## Choosing the share of O replaced by S at which Mg2ZnCdO4 (Pm) attains a required volume per atom

This section looks for the share of O replaced by S at which the volume per atom of Mg2ZnCdO4 (Pm) comes to 21.9 Å³ (to within 0.5 Å³). The calculations use LDA in SIESTA. The choice of settings is limited to 0, 25, 50, 75 and 100 %, and no further values can be calculated.

A first calculation at 75 % yields 19.2 Å³. The result falls short of the target, but it does not tell us which way to go. A second run at 50 % gives 16.5 Å³. A straight line through the last two runs reaches the target at about 100 %. The nearest available setting is 100 %, which gives 22.0 Å³. That is close enough to the target to count, and the search ends here.